KHF2 (I4/mcm): solving for the strain along [110] under uniaxial stress at a given transverse strain

The task is to find the strain along [110] under uniaxial stress that puts the transverse strain of KHF2 (I4/mcm) at 0.251 %, with a tolerance of 0.020 %. We calculate with MACE-MPA-0+D3(BJ), using MACE. The available settings are -1.5, -0.75, +0.75 and +1.5 %. There are no runs at any other setting.

The first run is at -0.75 % and gives 0.120 %. Current value: too low. The physics says that a crystal that is stretched in one direction usually shrinks across it, so the next setting is -1.5 %, and it yields 0.245 %. That is close enough to 0.251 %, within the tolerance, so the search ends after two runs.